Setting the share of Cd replaced by Zn to reach a chosen mean nearest-neighbour distance in CdHgTeS (R3m)

At which share of Cd replaced by Zn does the mean nearest-neighbour distance of CdHgTeS (R3m) come to 2.647 Å? We accept results within 0.008 Å. The calculations use PET-OMat-S in UPET 0.3.1. Only the following settings are possible for the runs: 0, 33.3, 66.7 and 100 %.

The first run is at 33.3 %. It gives 2.569 Å. The result is too low. One run is not enough to show the direction. So we also run at 100 %, which gives 2.493 Å. The last step went the wrong way. So the next run is at 0 %, on the other side. It gives 2.652 Å. This is within the tolerance of the target, so the search ends. To reach exactly 2.647 Å, interpolation between the runs suggests a setting of about 2.0 %.